For CuPtSn2 (Pnnm), the biaxial strain in the (001) plane giving a density of 10.179 g/cm³ within 0.030 g/cm³ is sought through PBE calculations in Quantum ESPRESSO. Within this study, simulations are restricted to -3, -1.5, 0, +1.5 and +3 %.

A first calculation at 0 % returns 10.280 g/cm³. The value so far is too high. Since stretching a crystal usually lowers its density, the next run uses +1.5 % and gives 10.162 g/cm³. Since this matches the target of 10.179 g/cm³ within the tolerance, no further runs are needed.